## Finding the biaxial strain in the (0001) plane that gives Si3N4 (P6_3/m) a chosen effective hole mass

At which biaxial strain in the (0001) plane does the effective hole mass of Si3N4 (P6_3/m) reach 1.07 mₑ within 0.01 mₑ? Determined by calculations with PBEsol in VASP. Of all settings, only -2, -1, 0 and +1 % can be used for runs.

Run 1 at 0 %: 1.02 mₑ. Too low, direction unknown from one run. Second run at +1 % gives 1.07 mₑ. The search is complete after two runs, as this result lies within tolerance.